For SiGeSn2 (R3m) we set out to find the pressure at which its band gap reaches 1.120 eV, within 0.009 eV, by calculation with PBEsol0 in VASP. We took the crystal structures as relaxed earlier with PBEsol. The set of settings we were able to run comprises 0, 0.5, 1 and 1.5 GPa and nothing else.

A first run at 0 GPa yielded 1.046 eV.

After the first run, made at an extreme of the range, came out too low, the direction of the search was fixed, and the following run at 1 GPa produced 1.144 eV.

The target therefore lies between the results at 0 GPa and 1 GPa, so we ran next at 0.5 GPa, which lies between them, and obtained 1.098 eV.

With the neighbouring settings 0.5 GPa and 1 GPa bracketing the target of 1.120 eV but neither result within the tolerance, the search concluded without success. Of the two, 0.5 GPa came nearest, at 1.098 eV. Linear interpolation between them gives an estimate of about 0.74 GPa.